**Finding the thickness of a film with (001) faces that gives ZrPtSi (Pnma) a target surface energy**

We look for the thickness of a film with (001) faces at which ZrPtSi (Pnma) has a surface energy of 2.33 J/m², within 0.01 J/m², using PBEsol calculations in VASP 6.6.1. Calculations are available only at the following settings: 3.8, 7.5, 11.3 and 15.1 Å.

A first calculation at 7.5 Å yields 2.54 J/m². Since the result is too high and one run cannot tell the direction, a second run follows at 11.3 Å. It gives 2.59 J/m². Since the last step led away from the target, we turn to 3.8 Å and obtain 2.33 J/m². Here the result meets the tolerance, and the search ends.